### A crystal with a prescribed minimum direct gap from among crystals of four elements

Among 11 crystals of four elements, I looked for one with a minimum direct gap of 1.0 eV within 0.1 eV, calculating the minimum direct gap with MS2 in GPAW 26.7.0 for one candidate at a time. The crystal structures were relaxed beforehand with PBE.

The table below gives the known mean atomic mass of every candidate.

```json
[
  {"candidate": "AlGa5As5P", "structure": "Pm", "mean atomic mass (u)": 65},
  {"candidate": "Al3InAs2P2", "structure": "Pm", "mean atomic mass (u)": 51},
  {"candidate": "LiAu2SbI6", "structure": "P4/m", "mean atomic mass (u)": 128},
  {"candidate": "Ba2CaTeO6", "structure": "I4/m", "mean atomic mass (u)": 54},
  {"candidate": "AlInCu2O4", "structure": "P-3m1", "mean atomic mass (u)": 42},
  {"candidate": "Ga4Sb2AsP", "structure": "Pm", "mean atomic mass (u)": 79},
  {"candidate": "Mg3TeSeS", "structure": "P3m1", "mean atomic mass (u)": 52},
  {"candidate": "LiAg2SbI6", "structure": "P4/m", "mean atomic mass (u)": 111},
  {"candidate": "Na4NbSbAs4", "structure": "I222", "mean atomic mass (u)": 61},
  {"candidate": "GaCuSeS", "structure": "Pmm2", "mean atomic mass (u)": 61},
  {"candidate": "BaCu2PI", "structure": "I4mm", "mean atomic mass (u)": 84}
]
```

Within crystals of four elements, earlier calculations show that the minimum direct gap mostly moves against the mean atomic mass, such that a higher mean atomic mass means a smaller minimum direct gap. The search followed this trend.

1. I started the search with Ga4Sb2AsP, whose minimum direct gap came out as 0.2 eV.
2. Since the result is below the target, the next candidate was Na4NbSbAs4, with a lower mean atomic mass of 61 u. This gave 1.4 eV.
3. A straight line through the last two results puts the target at a mean atomic mass of about 67 u. Of the remaining candidates, AlGa5As5P comes closest, at 65 u, and it gave 1.0 eV.

This agrees with 1.0 eV within the tolerance, so no further candidates needed to be examined.